# Finding the pressure at which ZrTiO4 (R-3m) reaches a target lattice parameter c

We look for the pressure that brings the lattice parameter c of ZrTiO4 (R-3m) to 16.738 Å (tolerance 0.006 Å), using PBEsol in VASP 6.6.1. Runs are possible only at 0, 1.5, 3 and 6 GPa.

A run at 0 GPa opens the search with 16.800 Å. The current result is too high. It is known that pressure usually shortens the lattice parameters. This points to 3 GPa, which gives 16.735 Å. The value falls within the tolerance. No further run is needed. Interpolation between the runs gives about 2.86 GPa for exactly 16.738 Å.